### Volume per atom of LiInTeSe (I2_12_12_1) as a function of biaxial strain in the (001) plane

The aim is to find the biaxial strain in the (001) plane at which the volume per atom of LiInTeSe (I2_12_12_1) reaches 29.704 Å³, within 0.030 Å³. This is determined by calculations with AM05 in SIESTA. The admissible settings for a run are limited to -0.75, 0, +0.75 and +1.5 %.

Starting at 0 %, the calculation gives 29.918 Å³.

At this stage the result was too high. It is known that stretching a crystal usually gives it more volume. Accordingly, the search moved to -0.75 %, where the calculated value was 29.724 Å³.

This result lies within the tolerance, and the search ended.